This search concerns ScN (rock salt): which share of Sc replaced by In gives a maximum zone-centre vibration frequency of 526 cm⁻¹, within 2 cm⁻¹? Each run is an r2SCAN calculation in VASP. We can only run the calculations at 0, 25, 50, 75 and 100 %.

Run one is at 100 %. It gives 502 cm⁻¹.
The value from the first run, made at the extreme setting, is too low. With only one direction left, we take 75 % next. The result is 511 cm⁻¹.
A straight line through the last two runs reaches the target at about 33 %. The nearest available setting is 25 %, which gives 544 cm⁻¹.
From the last two runs, a linear estimate points to 52 %. Rounding to the nearest available setting, we run at 50 % and obtain 526 cm⁻¹.
This meets the target of 526 cm⁻¹ within the tolerance. The search is complete.